# Sifting through crystals that contain tin in pursuit of a given formation energy

Among 11 crystals that contain tin, is there one whose formation energy comes to -2.137 eV/atom, within 0.100 eV/atom? The formation energy of each candidate is worked out in turn, using PBEsol in GPAW. The table below gives the mean atomic mass, already known, for each of the candidates.

```
candidate             mean atomic mass (u)
Cs4SnPb3F12 (Im-3m)                  75.00
HfSnPb2O6 (P4/mmm)                   80.76
GeSnO4 (P-4m2)                       42.56
Zn2GeSn2O8 (C2/m)                    43.75
In2CoAu4Sn (Pmm2)                   149.40
MgSc2SnO6 (P-6m2)                    32.89
ZnSnSbP (I2_12_12_1)                 84.21
Ge4SnC (P3m1)                        70.21
SiGe2SnO8 (P1)                       35.00
Si2GeSnO8 (P321)                     31.29
Sn5C3 (P-43m)                        78.70
```

For crystals that contain tin, past results indicate that the mean atomic mass and the formation energy tend to rise together. A higher mean atomic mass therefore points to a higher formation energy, which informs the next choice. For In2CoAu4Sn, the first crystal calculated, the formation energy is 0.025 eV/atom. The last result is too high. Going to a lower mean atomic mass means ZnSnSbP, with 84.21 u, and its result is -0.058 eV/atom. That is too high, so the next candidate should have a lower mean atomic mass: Si2GeSnO8, with 31.29 u. It gives -2.096 eV/atom. This crystal is the one the search set out to find.